This part of the report searches 12 mercury-doped crystals that contain phosphorus for one with a substitution energy of 5.4 eV, within 0.1 eV, and the substitution energy of each candidate is calculated in turn with PBEsol in VASP 6.6.1. Earlier calculations provide the change in volume per atom of all the candidates, and these values are collected in the following table.

| candidate | crystal structure | defect | change in volume (%) |
|---|---|---|---|
| GaAlP2 | P3m1 | Hg-doped, cell of 36 atoms | 0.889 |
| BP | zinc blende | Hg-doped, cell of 54 atoms | 3.317 |
| AlBP2 | P-4m2 | Hg-doped, cell of 32 atoms | 0.458 |
| GaInP2 | R3m | Hg-doped, cell of 32 atoms | −0.424 |
| InBP2 | R3m | Hg-doped, cell of 28 atoms | −1.439 |
| Ga3InP4 | R3m | Hg-doped, +3% biaxial strain in the (0001) plane, cell of 32 atoms | 0.392 |
| AlGaIn3P5 | R3m | Hg-doped, cell of 40 atoms | 0.736 |
| Ga4In2AsP5 | Cm | Hg-doped, cell of 24 atoms | −0.679 |
| AlInP2 | R3m | Hg-doped, cell of 28 atoms | −0.386 |
| SrCdPI | Pmm2 | Hg-doped, cell of 32 atoms | 0.434 |
| AlGa2As2P | I-4m2 | Hg-doped, cell of 30 atoms | 1.198 |
| AlGa3PN3 | P3m1 | Hg-doped, cell of 32 atoms | 1.721 |

Since earlier results for mercury-doped crystals that contain phosphorus show that a larger change in volume per atom generally comes with a higher substitution energy, this was used as a guide in the search.

1. The search begins with Hg-doped AlGaIn3P5, for which the calculation gives 1.5 eV.
2. This is too low, so the next candidate should have a larger change in volume per atom: Hg-doped BP, with a change in volume per atom of 3.317 %, which gives 5.4 eV.

That is within the tolerance, which identifies this crystal as the one being searched for.